The question here is which of 13 crystals that contain sodium has a minimum direct gap of 3.7 eV, to within 0.2 eV. I calculated the minimum direct gap of the candidates one after another with PBE+D3(BJ), using Quantum ESPRESSO 7.5.

The following table gives the previously calculated mean nearest-neighbour distance for each candidate.

```
candidate         mean nearest-neighbour distance (Å)
NaHS (Pbcm)                                     1.833
NaSbBr2Cl2 (Pm)                                 2.729
NaBiCl4 (C2/m)                                  2.731
RbNaI2O8 (R3m)                                  1.919
NaSbTe2 (P3m1)                                  2.886
NaH (rock salt)                                 2.362
NaSbTe2 (R-3m)                                  3.097
NaHO (P2_1/m)                                   1.430
Na2SnH6O6 (R-3)                                 1.246
NaHS (R3m)                                      1.755
NaCl (rock salt)                                2.793
NaAsNF (R3m)                                    2.116
NaSbSe2 (R-3m)                                  2.905
```

For crystals that contain sodium, previous results indicate that the minimum direct gap is mostly smaller when the mean nearest-neighbour distance is larger. This guided my selection.

I started the search with NaAsNF, whose minimum direct gap came out as 2.1 eV.

With the result too low, I selected NaHO, which has a smaller mean nearest-neighbour distance of 1.430 Å. It yielded 3.4 eV.

Drawing a straight line through the two most recent points, I expect the target at a mean nearest-neighbour distance of roughly 1.272 Å. I therefore calculated Na2SnH6O6, whose mean nearest-neighbour distance of 1.246 Å is the closest left, and obtained 3.6 eV.

This agrees with 3.7 eV within the tolerance, so no further candidates needed to be examined.